# Which biaxial strain in the (0001) plane gives IrRu (WC type) the wanted density

For IrRu (WC type), we look for the biaxial strain in the (0001) plane at which the density equals 17.97 g/cm³ to within 0.04 g/cm³. Each run uses rev-vdW-DF2 in VASP 6.6.1. The setting can take the values -3, -2, -1 and 0 %, and runs at intermediate settings are not possible.

We start at 0 % and obtain 17.46 g/cm³. The current result is too low, and stretching a crystal usually lowers its density. The search accordingly continues with -2 % and obtains 17.98 g/cm³. The result is close enough to 17.97 g/cm³, and no further runs are needed.